Searching crystals that contain gallium for a wanted formation energy

This entry follows a search through 10 crystals that contain gallium for a formation energy of −2.320 eV/atom, within 0.080 eV/atom. Each candidate is calculated in turn with PBEsol, using VASP.

The table below gives the known mean atomic mass of each candidate.

<table>
<tr><th>candidate</th><th>structure</th><th>mean atomic mass (u)</th></tr>
<tr><td>GaBP2O8</td><td>P-4</td><td>22.54</td></tr>
<tr><td>AgGaS2</td><td>R-3m</td><td>60.43</td></tr>
<tr><td>Sc3GaIn2N6</td><td>Pm</td><td>43.19</td></tr>
<tr><td>Sc7Ga5Ge6O30</td><td>P1</td><td>32.90</td></tr>
<tr><td>GaIn5As5P</td><td>P3m1</td><td>87.45</td></tr>
<tr><td>GaIr2Sb</td><td>P-6m2</td><td>143.98</td></tr>
<tr><td>AlGa3As2P2</td><td>Pm</td><td>55.99</td></tr>
<tr><td>Mn2GaCo4Si</td><td>P4/mmm</td><td>55.43</td></tr>
<tr><td>Sc3GaO</td><td>Pm-3m</td><td>44.12</td></tr>
<tr><td>Li2GaPt</td><td>F-43m</td><td>69.67</td></tr>
</table>

For crystals that contain gallium, earlier results point to a rule: a higher mean atomic mass usually means a higher formation energy. That guides the choice of candidates.

1. A first calculation for AgGaS2 gives a formation energy of −0.396 eV/atom.
2. Since that is too high, we pick GaBP2O8, whose mean atomic mass is lower at 22.54 u. Its result is −2.283 eV/atom.

This is the crystal the search was after, found after two runs.